The aim of this search is to find the biaxial strain in the (001) plane at which the minimum direct gap of Ta2O5 (C2/c) reaches 3.26 eV, within 0.01 eV. Each setting is checked by a calculation with PBEsol in VASP 6.6.1. Calculations are limited to a fixed set of settings, namely 0, +0.5, +1 and +1.5 %.

A first calculation at 0 % yields 3.30 eV. With the starting setting at the edge of what is available and its result above the target, the search can only proceed in one direction. It moves to +1 %, where the calculation returns 3.21 eV. A linear estimate based on the last two runs gives about +0.44 %, and the run at the nearest available setting, +0.5 %, results in 3.26 eV. This result lies within the tolerance around the target of 3.26 eV, so the search stops here after three runs.